Runs with LDA in SIESTA are used to find the thickness of a film with (11-20) faces at which ZnInAsTe (R3m) reaches an ionisation energy of 5.38 eV. A deviation of up to 0.01 eV is accepted. Before these calculations, the structures had been relaxed with HSE06. The runs are limited to 4.3, 6.4, 8.6 and 10.7 Å.

We start at 10.7 Å. The result is 5.16 eV. The first run at an extreme setting gave a value that was too low. This leaves settings on one side only. We therefore try 6.4 Å. The result is 5.22 eV. That step helped, but not enough. We go on to 4.3 Å. There the value is 5.38 eV. The target of 5.38 eV is reached at 4.3 Å, where the value is 5.38 eV.